The search covers 8 films with (10-10) faces that contain palladium, looking for a surface energy of 1.53 J/m² with a tolerance of 0.04 J/m². Each candidate is calculated separately with PBE in the unnamed plane-wave code.

The following table collects the mean nearest-neighbour distance of each candidate from earlier calculations.

| candidate | crystal structure | film | mean nearest-neighbour distance (Å) |
|---|---|---|---|
| CoPdO2(10-10) | R-3m | 5.8 Å | 1.8741 |
| PdPtSi(10-10) | P-62m | 5.6 Å | 2.4061 |
| NiPd5(10-10) | P-3m1 | 9.6 Å | 2.6371 |
| PdTe2(10-10) | CdI2 type | 14.2 Å | 2.6854 |
| NiPdSi(10-10) | P-62m | 5.3 Å | 2.3320 |
| FePd(10-10) | R-3m | 3.9 Å | 2.4989 |
| Pd(10-10) | hcp | 14.4 Å | 2.7293 |
| CuPd3Sn4(10-10) | P-3m1 | 10.7 Å | 2.7066 |

The choice is guided by earlier results for films with (10-10) faces that contain palladium: in these, a larger mean nearest-neighbour distance mostly comes with a lower surface energy. The first candidate is NiPdSi(10-10), with a surface energy of 1.70 J/m². A value that is too high calls for a larger mean nearest-neighbour distance, so FePd(10-10), whose mean nearest-neighbour distance is 2.4989 Å, is calculated next, giving 1.61 J/m². From a linear estimate, the target should correspond to a mean nearest-neighbour distance of about 2.6473 Å. Next is NiPd5(10-10), whose mean nearest-neighbour distance of 2.6371 Å is nearest to that, giving 1.54 J/m². This is the crystal sought, and the search ends.